# Search for a target band gap among crystals of space group Amm2

This search aims to identify, among 10 crystals of space group Amm2, one whose band gap equals 3.015 eV within 0.100 eV. The band gap of each candidate is computed individually with r2SCAN in VASP. The underlying structures are those obtained from an earlier relaxation with PBE. The table below gives the known mean atomic mass of every candidate.

```
candidate    mean atomic mass (u)
Zr3GeO8                     39.52
MgRu6As2P2                  76.59
CaZn3Se4                    69.01
Sc3Zr3FeTe2                 79.95
NaLiTa2O6                   48.78
HfCo3Ir3As4                111.97
In3TlAs3P                  100.57
Cd2Hg2SeS3                 100.14
HfGeO3                      59.82
Zr5HfTi4Si6                 62.16
```

In earlier results for crystals of space group Amm2, the mean atomic masses and band gaps mostly move in opposite directions: a higher mean atomic mass goes with a smaller band gap. The search draws on this. The first calculation concerns Sc3Zr3FeTe2. Its band gap comes out at 0.000 eV. To bring the result up, a candidate with a lower mean atomic mass is needed. The next calculation is for Zr3GeO8, with a mean atomic mass of 39.52 u, and gives 3.047 eV. With this result inside the tolerance, the search identifies this crystal as the one sought.